The biaxial strain in the (001) plane at which the volume per atom of Mo2C (Pbcn) reaches 11.938 Å³, within 0.010 Å³, is determined from calculations with LDA in the unnamed code. The settings accessible to the calculations are restricted to -1, -0.5, 0, +0.5 and +1 %.

Starting at 0 %, the calculation yields 12.006 Å³. Because stretching a crystal usually gives it more volume, and the current value is too high, the search was moved to -1 %. There, 11.863 Å³ was obtained. A straight line through the last two results reaches the target at about -0.48 %. The nearest available setting, -0.5 %, gives 11.934 Å³. The target value, 11.938 Å³, is thus reached within the tolerance, and the search was stopped.